This search asks at which biaxial strain in the (001) plane SiGe2 (I-4m2) reaches a volume per atom of 21.79 Å³, within 0.06 Å³. GPAW with PBEsol supplies the values. The available runs use -1, 0, +1 and +2 %, and nothing lies in between.

The search begins at 0 %, which gives 21.94 Å³. So far the value is too high. We know that stretching a crystal usually gives it more volume. This points to −1 % as the next setting, and it yields 21.66 Å³. Since 21.79 Å³ falls between the results of the adjacent settings −1 % and 0 %, and both lie outside the tolerance, no setting succeeds. The nearest is −1 % with 21.66 Å³. A linear estimate puts the target at roughly −0.5 %.